Among 9 crystals of three elements, we look for a minimum direct gap of 1.7 eV, within 0.2 eV. Calculations with r2SCAN in GPAW 26.7.0 handle one candidate at a time. Each candidate comes with a known mean atomic mass:

\begin{tabular}{lr}
\hline
candidate & mean atomic mass (u) \\
\hline
CsSbI4 (Cmmm) & 127 \\
SnSiO4 (Pnc2) & 35 \\
CdHF (half-Heusler) & 44 \\
HfSnO4 (I4\_1/amd) & 60 \\
LiGaTe2 (I4/mcm) & 83 \\
BaSnF6 (R-3) & 46 \\
AlIn3P4 (Pm) & 62 \\
LiSbF6 (R-3) & 30 \\
AlBAs2 (Cm) & 47 \\
\hline
\end{tabular}

Earlier results for crystals of three elements show a pattern. Those with a higher mean atomic mass mostly have a smaller minimum direct gap. That helps steer the search.

The first candidate is BaSnF6. Its minimum direct gap comes out at 6.5 eV. This is above the target. A candidate with a higher mean atomic mass should help, and CsSbI4 has one, at 127 u. Its result is 1.7 eV. That result is close enough to the target of 1.7 eV. The search ends with this crystal.